For Ti2NbMoS8 (C2/m), the biaxial strain in the (100) plane that gives a strain normal to the plane of -0.432 % within 0.080 % is determined with PBEsol, using VASP. Calculations can be carried out at -1, -0.5, +0.5 and +1 % and at no other settings.

The initial calculation is performed at -1 % and yields 0.827 %.

Because a crystal that is stretched in a plane usually gets thinner across it, and the value so far is too high, the search was moved to -0.5 %. A value of 0.419 % was found.

By linear estimate, the target should be reached at about +0.54 %. The next run is therefore made at +0.5 %, which gives -0.426 %.

The search is concluded after three runs. The setting +0.5 % gives -0.426 %, which meets the target of -0.432 %.